We now ask at which share of In replaced by Al the lattice parameter c of ScInN2 (Cm) reaches 5.586 Å, to within 0.020 Å, and we answer this with calculations using PET-MAD-S 1.6+D3(BJ) in UPET 0.3.1. The calculations, however, can be carried out only at 0, 33.3, 66.7 and 100 %, so any answer has to come from among these settings.

At 100 %, the first calculation gives a value of 5.227 Å. A value that is too low at an end of the range tells us which way to go, since settings exist on one side only. The next step is 33.3 %, and this run gives 5.476 Å.

If we draw a straight line through the last two results, it meets the target at roughly 4 %. We therefore run at 0 %, the closest setting available, and obtain 5.581 Å. The result therefore lies close enough to the target of 5.586 Å, and we stop after three runs.